# Locating a prescribed lattice thermal conductivity at 300 K among crystals of four elements

This section reports on a search among 14 crystals of four elements for one with a lattice thermal conductivity at 300 K of 14.8 W/(m K), with a tolerance of 1.0 W/(m K). Each candidate is calculated in turn with PBEsol in the unnamed code. Earlier calculations provide the transverse speed of sound for every candidate, as set out in the following table.

| candidate | transverse speed of sound (km/s) |
|---|---|
| Cd6Te3Se2S (P3m1) | 1.56 |
| Al6Sb2AsP3 (P3m1) | 3.33 |
| In6SbAs4P (P3m1) | 2.11 |
| AlIn2SbAs2 (Cm) | 2.29 |
| Al3GaInAs5 (R3m) | 2.88 |
| MgCd4Te3Se2 (R3m) | 1.62 |
| Zn3Hg3Se2S4 (P3m1) | 1.81 |
| AlGaIn2Sb4 (R3m) | 2.10 |
| In2CuAsSe2 (I-4m2) | 2.02 |
| AlGa2In2As5 (R3m) | 2.54 |
| Al2Ga2SbAs3 (Amm2) | 2.81 |
| AlGaInP3 (Imm2) | 3.30 |
| Al2Ga2InN5 (Imm2) | 4.18 |
| Zn2SiGeSb4 (I-4) | 2.37 |

The choice among the candidates draws on earlier results for crystals of four elements, in which those with a higher transverse speed of sound mostly also have a higher lattice thermal conductivity at 300 K. The first candidate is MgCd4Te3Se2, whose lattice thermal conductivity at 300 K comes out as 3.6 W/(m K). Since the value falls short of the target, the next candidate was chosen with a higher transverse speed of sound. This is AlGaIn2Sb4, at 2.10 km/s, and the result was 10.9 W/(m K). Joining the last two results by a straight line gives a transverse speed of sound of about 2.36 km/s for the target. Among those left, Zn2SiGeSb4 (2.37 km/s) is nearest, and its result was 14.4 W/(m K). As this agrees with the target of 14.8 W/(m K), the crystal in question is the one sought, found after three runs.